Selecting a crystal from crystals of space group P4/mmm by its bulk modulus

Among 13 crystals of space group P4/mmm, we seek one whose bulk modulus equals 167 GPa within 6 GPa, evaluating the candidates one after another with PET-MAD-S 1.6 in UPET. Values of the mean nearest-neighbour distance from earlier calculations are available for all candidates and appear in the table that follows.

<table>
<tr><th>candidate</th><th>mean nearest-neighbour distance (Å)</th></tr>
<tr><td>Rb2AgBiCl6</td><td>2.8210</td></tr>
<tr><td>Mg2AgAu</td><td>2.8400</td></tr>
<tr><td>Sn2SN</td><td>2.6665</td></tr>
<tr><td>CaAg2IN</td><td>2.4908</td></tr>
<tr><td>Ba2HfNbO6</td><td>2.2291</td></tr>
<tr><td>LuAlIn2</td><td>3.1043</td></tr>
<tr><td>K5ICl4</td><td>3.2099</td></tr>
<tr><td>NaInICl</td><td>3.1038</td></tr>
<tr><td>BaZrIn6</td><td>3.2196</td></tr>
<tr><td>NbMo3</td><td>2.7618</td></tr>
<tr><td>CrWO6</td><td>1.8304</td></tr>
<tr><td>In2CN</td><td>2.3501</td></tr>
<tr><td>Al5AgWMo</td><td>2.7151</td></tr>
</table>

Among crystals of space group P4/mmm, a larger mean nearest-neighbour distance has mostly gone with a lower bulk modulus in earlier results, which helped direct the search. The first calculation, for BaZrIn6, yields 49 GPa. This is too low, so a crystal with a smaller mean nearest-neighbour distance comes next: CaAg2IN, whose mean nearest-neighbour distance is 2.4908 Å. It gives 62 GPa. With the result too low, the search moves to CrWO6, whose mean nearest-neighbour distance of 1.8304 Å is smaller, and obtains 222 GPa. This is too high, so a crystal with a larger mean nearest-neighbour distance comes next: Ba2HfNbO6, whose mean nearest-neighbour distance is 2.2291 Å. It gives 168 GPa. After four runs, Ba2HfNbO6 gives 168 GPa, which meets the target of 167 GPa.